At which biaxial strain in the (110) plane does the minimum direct gap of KNaTa2O6 (P4/mmm) come to 2.27 eV, within 0.01 eV? Calculations with PBE in CP2K are used to answer this. Only the settings -2.4, -1.2, 0, +1.2 and +2.4 % were available for the runs.

With the setting at 0 %, the first result is 2.32 eV. The result lies above the target. To find out which way to move, the next run is made at +1.2 %, which gives 2.27 eV. That result lies close enough to 2.27 eV, so no further run is needed.